The mean nearest-neighbour distance of WSe2 (single layer) is to be brought to 2.5270 Å, within 0.0005 Å, by choosing the biaxial strain in its plane. Calculations use GFN1-xTB in tblite. Only the settings -0.5, 0, +0.5 and +1 % are available for calculation.

At 0 %, the first run yields 2.5235 Å. The last result was too low. The relevant physical fact is that stretching a crystal usually moves its atoms apart. Accordingly, +0.5 % was chosen next. This run gave 2.5269 Å. The target is met within the tolerance. The search ends with this run.